### Finding the share of La replaced by Y that gives La3NbO7 (Cmcm) a chosen lattice parameter b

Our task is to find the share of La replaced by Y for which the lattice parameter b of La3NbO7 (Cmcm) comes to 7.4806 Å, allowing a deviation of 0.0100 Å. The calculations are done with PBEsol in VASP 6.6.1. Keep in mind that the search is limited to the settings 0, 33.3, 66.7, 83.3 and 100 %, because runs can only be carried out at these.

We begin at 33.3 % and obtain 7.4309 Å. The value is below the target. With only one point we cannot yet say in which direction to move, so we try 66.7 % next and get 7.3657 Å.

Assuming the result changes linearly through the last two runs, the target lies at about 8 %. Using the nearest possible setting, 0 %, we obtain 7.4843 Å. This result meets the target within the tolerance, so we stopped the search at this point.